# SrSnO3 (I4/mcm): finding the biaxial strain in the (001) plane that gives a chosen in-plane stress

At what biaxial strain in the (001) plane does the in-plane stress of SrSnO3 (I4/mcm) reach -8.687 GPa, within 0.800 GPa? Calculations with rigid-ion Morse in LAMMPS 22 Jul 2025 answer this question. Runs are possible at -3, -1.5, +1.5 and +3 % and at no other setting.

At +1.5 %, the calculation yields 3.848 GPa. At this stage the value is too high. Because more stretching needs more tensile stress, the search moves to -1.5 %. The result is -4.258 GPa. A linear estimate from the last two runs puts the target near -3.1 %. We run at -3 %, the closest available setting, and obtain -9.154 GPa. This lies within the tolerance. The search ends here.